Which of the crystals of space group R3m has the elastic constant C44 we want

The question is which of 8 crystals of space group R3m reaches an elastic constant C44 of 13.32 GPa, give or take 3.00 GPa. Each candidate gets its own PET-MAD-S 1.6 calculation in UPET.

For each candidate, the mean nearest-neighbour distance is already known from earlier calculations, as shown in the table.

```
candidate,mean nearest-neighbour distance (Å)
Ga4Sb2PN,2.31
Al5Sb2As2P,2.48
Si4Ge7Sn3,2.47
ZnPbS2,2.50
Ga4BSb3As2,2.42
HgSnBi2,2.90
HfTiSiN,2.29
HfVSiN,2.23
```

Earlier results for crystals of space group R3m show that those with a larger mean nearest-neighbour distance mostly have a lower elastic constant C44. We can use that to guide the choice. Starting with HfTiSiN, the result is 93.94 GPa. Too high. Next is HgSnBi2, whose mean nearest-neighbour distance is larger at 2.90 Å, and it gives 5.69 GPa. Since the result is below the target, we pick ZnPbS2 with its smaller mean nearest-neighbour distance of 2.50 Å. That gives 12.52 GPa. So this is the crystal we were looking for.